### Share of C replaced by P as a control on the lattice parameter c of TiSiC2 (R3m)

At which share of C replaced by P does the lattice parameter c of TiSiC2 (R3m) reach 16.35 Å, within 0.02 Å? I answer this question with calculations using MACE-MPA-0 in MACE 0.3.16. Calculations are available only at the following settings: 0, 3.85, 7.14 and 12.5 %.

I started the search at 7.14 %, where the value comes out as 16.41 Å. The result exceeds the target. To learn which way to proceed, I ran a second calculation at 0 %, with the result 16.27 Å. The straight line through the previous two results meets the target near 4.1 %. I chose 3.85 % as the closest setting and obtained 16.36 Å. This meets the target of 16.35 Å within the tolerance, which concludes the search.

All of the runs discussed so far appear in the table that follows, in the order in which I performed them.

```
share replaced (%)  c (Å)
7.14                16.41
0                   16.27
3.85                16.36
```